### The maximum zone-centre phonon frequency without LO shift of crystals of four elements: locating a target value

The task is to find, among 9 crystals of four elements, a crystal whose maximum zone-centre phonon frequency without LO shift is 535 cm⁻¹. A deviation of 10 cm⁻¹ is allowed. The calculations use PET-OMat-S in UPET, one crystal after another. Each candidate's mean nearest-neighbour distance is known from earlier calculations and is shown in the table.

| candidate | structure | mean nearest-neighbour distance (Å) |
|---|---|---|
| Zr2Hf2CN3 | P-6m2 | 2.301 |
| In2AgAuSn2 | P-6m2 | 3.024 |
| MnCrGeP | P3m1 | 2.337 |
| Mg6Zn2GaN | P4/mmm | 2.437 |
| Al4SbAs2P | Amm2 | 2.464 |
| TiNbCrN3 | Imm2 | 2.083 |
| Zn3Pb2SeS4 | Imm2 | 2.529 |
| Cu2B2Te3S | C2 | 2.169 |
| TiVWC2 | R3m | 2.099 |

Earlier results for crystals of four elements show that those with a larger mean nearest-neighbour distance mostly have a lower maximum zone-centre phonon frequency without LO shift. We use this to choose the next candidate.

The search begins with TiVWC2, which gives 674 cm⁻¹. The result lies above the target. So we turn to MnCrGeP, which has a larger mean nearest-neighbour distance of 2.337 Å. Its value is 411 cm⁻¹. A linear estimate from the last two results gives a mean nearest-neighbour distance of about 2.225 Å. Among the crystals left, Cu2B2Te3S is nearest, at 2.169 Å. There we get 568 cm⁻¹. The last two results define a straight line. On it, the target falls at a mean nearest-neighbour distance of about 2.204 Å. Zr2Hf2CN3 comes closest, with 2.301 Å, and gives 530 cm⁻¹. So this is the crystal we wanted. The search took four runs.